Using PBE in VASP, we calculate the volume per atom of 15 crystals of space group P-62m in sequence until one reaches 34.6 Å³ within 1.0 Å³.

The mean atomic mass of each candidate is already known and listed below.

| candidate | mean atomic mass (u) |
|---|---|
| Bi2TeO3 | 99 |
| Li3F | 10 |
| LiTa2O5 | 56 |
| PtB10 | 28 |
| Mg3Te2O | 57 |
| Zn3BiO | 84 |
| Al5Cu | 33 |
| RbZr2 | 89 |
| Sn2TeO3 | 69 |
| ZrH5 | 16 |
| Ga2Ge2Se3 | 75 |
| Al2InN3 | 35 |
| Ru5Mo | 100 |
| Pr2B | 98 |
| SnTe3 | 125 |

Guided by earlier results for crystals of space group P-62m, in which the volume per atom is mostly larger where the mean atomic mass is higher, the search proceeds accordingly. For ZrH5, the first candidate, the volume per atom comes out as 6.6 Å³. To raise the result, the search moves to a higher mean atomic mass with Pr2B (98 u), which gives 26.6 Å³. This is too low, so a crystal with a higher mean atomic mass follows: Ru5Mo, with 100 u. It gives 14.1 Å³. The result for Ru5Mo moved away from the target, against the rule of thumb, so mean atomic mass does not account for everything. Since the value lies below the target, we choose SnTe3, a crystal with a higher mean atomic mass (125 u). It returns 34.0 Å³. This crystal meets the target of 34.6 Å³ within the tolerance, so the search stops here.